For PtRu9 (P-6m2), the volume per atom depends on the pressure. This search finds the pressure that gives a volume per atom of 13.497 Å³, within 0.020 Å³. The calculations are done with PET-MAD-S 1.6 in UPET 0.3.1. Only the settings 0, 2.5, 5 and 10 GPa are available for runs.

At 0 GPa, the first run gives 13.702 Å³. The current value is too high. It is known that pressure lowers the volume per atom. The search therefore moves to 5 GPa, which gives 13.453 Å³. One result at 0 GPa and one at 5 GPa lie on either side of the target. A run at 2.5 GPa falls between these settings. Its result is 13.575 Å³. Between 2.5 GPa and 5 GPa there is no further setting to try. The target of 13.497 Å³ falls between their two results, but both miss the tolerance. The best available setting is 5 GPa, which gives 13.453 Å³. A linear estimate puts the target at roughly 4.1 GPa.